We want the biaxial strain in the (11-20) plane at which SiGe5 (P3m1) has a mean nearest-neighbour distance of 2.4955 Å, to within 0.0006 Å, and we find it with GFN1-xTB calculations in tblite 0.8.0. The possible settings are 0, +0.75, +1.5 and +2.25 %. Runs at other values are not an option.

The search opens at 0 %, with a result of 2.4908 Å. Physics gives a clear hint here, since stretching a crystal usually moves its atoms apart. As the value so far is too low, the next step is +0.75 %, which yields 2.4958 Å. With this result inside the tolerance, the search is complete after two runs. An interpolation between the runs suggests that exactly 2.4955 Å would come at about +0.705 %.